A search among crystals that contain sulfur for a wanted value of Debye temperature

The aim was to find, among 11 crystals that contain sulfur, a crystal whose Debye temperature is 565.79 K to within 8.00 K. Each candidate was calculated separately using MACE-MPA-0 in MACE.

The mean atomic mass is already known for all candidates:

```
candidate,structure,mean atomic mass (u)
HfTiSn2S8,C2/m,60.02
Lu2Y2S5O,C2,70.41
Zn2CdSe2S,P1,72.20
V2SiS2N2,P-6m2,31.73
Zn6TeSe3S2,Pm,68.41
Cd2SeS,P4/mmm,83.96
Cs4MnCoS4,I222,77.38
SrHf2PbS6,Amm2,84.42
MgZnCd2Se2S2,P3m1,67.07
ZnIn4CdS8,F-43m,63.82
NiS,rock salt,45.38
```

For crystals that contain sulfur, previous results indicate that the mean atomic mass and the Debye temperature tend to move in opposite directions: where the mean atomic mass is higher, the Debye temperature is mostly lower. This informs the order of candidates.

1. The calculation for HfTiSn2S8, the first candidate, gives 275.86 K.
2. Since the result is below the target, I chose a crystal with a lower mean atomic mass, namely V2SiS2N2 (31.73 u), which gave 567.15 K.

That matches the target of 565.79 K, so this crystal is the one looked for.